### Matching a wanted ionisation energy within films with (100) faces

Target: an ionisation energy of 7.32 eV within 0.09 eV, among 12 films with (100) faces. Each candidate is calculated in turn with LDA in SIESTA 5.4.2. Before these calculations, each structure was relaxed with PBE.

Earlier calculations provide the band gap of every candidate, listed below.

| candidate | crystal structure | film | band gap (eV) |
|---|---|---|---|
| In5Sb2As3(100) | Imm2 | 9.0 Å | 0.7 |
| Al2Ga3Sb2As3(100) | I-4m2 | 4.2 Å | 1.1 |
| AlGaO3(100) | C2/m | 11.8 Å | 2.8 |
| AlGa2Sb3(100) | Imm2 | 4.4 Å | 1.1 |
| Al3Ga2Sb4As(100) | Imm2 | 8.7 Å | 0.6 |
| CaZrO3(100) | Pnma | 11.6 Å | 3.8 |
| MgCd3HgTe5(100) | Imm2 | 9.4 Å | 1.3 |
| ZnHg2Te2Se(100) | I-4m2 | 9.0 Å | 0.8 |
| Mg3ZnO4(100) | I4/mmm | 8.5 Å | 2.5 |
| Al5AsP4(100) | I-4 | 4.4 Å | 0.8 |
| Li3PSe2S2(100) | P-42_1m | 6.2 Å | 2.5 |
| HfO2(100) | Pca2_1 | 7.9 Å | 3.9 |

The choice is guided by earlier results for films with (100) faces: where the band gap is larger, the ionisation energy is mostly higher as well. The first candidate is MgCd3HgTe5(100), with an ionisation energy of 5.44 eV. To bring the value up, HfO2(100) with a larger band gap (3.9 eV) is calculated next: 7.28 eV. After two runs, HfO2(100) meets the target with 7.28 eV.